### Finding the biaxial strain in the (0001) plane that gives In2SeS (P-6m2) a chosen density

Our task is to find the biaxial strain in the (0001) plane that brings the density of In2SeS (P-6m2) to 4.859 g/cm³, within 0.010 g/cm³. Each trial is a calculation with rev-vdW-DF2, run in VASP 6.6.1. The available settings are limited to -2, -1, 0, +1 and +2 %. Other settings cannot be computed.

The search begins at -2 %, and this run gives 5.117 g/cm³. Here the result is too high. Since stretching a crystal usually lowers its density, we can tell where to look rather than guess. The next run uses 0 %, and it yields 4.982 g/cm³. A linear estimate from the last two runs puts the target at about +1.8 %. The closest setting we can use is +2 %, and it gives 4.859 g/cm³. We are now within the tolerance, and the search is complete.